## Search among crystals of space group P4/mmm for a crystal with the wanted Young's modulus

This search looks for a crystal with a Young's modulus of 105.46 GPa, within 4.00 GPa, among 9 crystals of space group P4/mmm. Each candidate in turn gets a SevenNet-0 calculation in SevenNet. From earlier calculations, the mean nearest-neighbour distance of every candidate is already known:

```
candidate  mean nearest-neighbour distance (Å)
Sr2RuSnO6                                 2.18
Sc2AlGaN4                                 2.15
BeNiPt2                                   2.56
SrEuSe2                                   3.12
WSiGe                                     2.67
SrSn2PbO6                                 2.23
Y2PS                                      2.80
Ba2LiScO4                                 2.16
FeNi6Pt                                   2.49
```

For crystals of space group P4/mmm, earlier results indicate that the mean nearest-neighbour distance and the Young's modulus mostly move in opposite directions. The search therefore picks candidates by their mean nearest-neighbour distance.

The search begins with SrSn2PbO6. Its Young's modulus comes out at 200.15 GPa. This is too high, so the next candidate has a larger mean nearest-neighbour distance: WSiGe, at 2.67 Å. It gives 134.56 GPa. A straight line through the last two results puts the target at a mean nearest-neighbour distance of about 2.87 Å. Of the remaining candidates, Y2PS comes nearest (2.80 Å) and gives 105.33 GPa. The search therefore ends with this crystal as the one sought.